**Finding a crystal with a set ionisation energy among films that contain silicon**

We searched 11 films that contain silicon for one with an ionisation energy of 3.669 eV (within 0.200 eV). Candidates were calculated one after another with WC in GPAW. All calculations started from structures that had been relaxed with r2SCAN.

Earlier calculations had given the band gap for every candidate, as shown in the following table.

| candidate | crystal structure | film | band gap (eV) |
|---|---|---|---|
| BaMgSi(100) | P4/nmm | 4.6 Å | 0.412 |
| SnSiO4(010) | P2_12_12 | 7.4 Å | 1.551 |
| SiGeO4(100) | Cmmm | 12.1 Å | 2.720 |
| Al2SiGeO7(010) | Cm | 7.8 Å | 2.946 |
| LiSi2N3(110) | Cmc2_1 | 13.8 Å | 3.706 |
| CdSiTeC(11-20) | R3m | 5.8 Å | 0.721 |
| ZrSiO4(110) | I4_1/amd | 9.4 Å | 4.188 |
| SiGe(010) | Ama2 | 11.1 Å, H-capped | 1.096 |
| SiO2(0001) | P3_221 | 9.1 Å | 3.968 |
| TiSiO4(010) | Pmc2_1 | 15.3 Å | 3.122 |
| BeSiAs2(110) | I-42d | 3.8 Å | 1.280 |

Among films that contain silicon, a larger band gap had mostly gone with a higher ionisation energy in earlier results, and we chose candidates accordingly. A first calculation for ZrSiO4(110) gave 7.795 eV. Too high. The next candidate, BeSiAs2(110), had a smaller band gap of 1.280 eV and came out at 5.635 eV. Since the result was too high, we chose BaMgSi(100), with a smaller band gap (0.412 eV). Its result was 1.988 eV. Joining the last two results by a straight line gave a band gap of about 0.812 eV. We took CdSiTeC(11-20), the nearest remaining candidate at 0.721 eV, and got 5.188 eV. Between 0.412 eV and 0.721 eV was where the band gap of the wanted crystal should have been, according to the search rule and the results collected. When the search ended, no candidate left untried had a band gap in that range. The result nearest to it came from CdSiTeC(11-20), at 5.188 eV.